Calculations with PBE, performed with VASP, are used to establish at which biaxial strain in the (100) plane the mean nearest-neighbour distance of Co5Ir (Amm2) comes to 2.4895 Å within 0.0030 Å. The settings open to calculation are restricted to -2, -1, 0, +1 and +2 %.

The starting point is -2 %, for which 2.4463 Å is found.

The value obtained so far is too low. Since stretching a crystal usually moves its atoms apart, the next run is made at 0 %, which gives 2.4880 Å. This is within the tolerance, and the search ends.